The study seeks the pressure at which GaN (wurtzite) has a minimum direct gap of 3.508 eV, within 0.020 eV. We run HSE06@PBE in GPAW 26.7.0 to find it. Before these calculations, we relax the crystal structures with PBEsol. Runs are available at 0, 2.5, 5 and 7.5 GPa and at no other setting.

The first run, at 0 GPa, gives 3.208 eV.

The opening run at the edge of the range returns a value below the target. That leaves settings on one side only, and 5 GPa comes next, with a result of 3.414 eV.

A straight line through the two latest points meets the target near 7.3 GPa. At 7.5 GPa, the closest available setting, we obtain 3.512 eV.

With this the search reaches 3.508 eV within the tolerance and stops.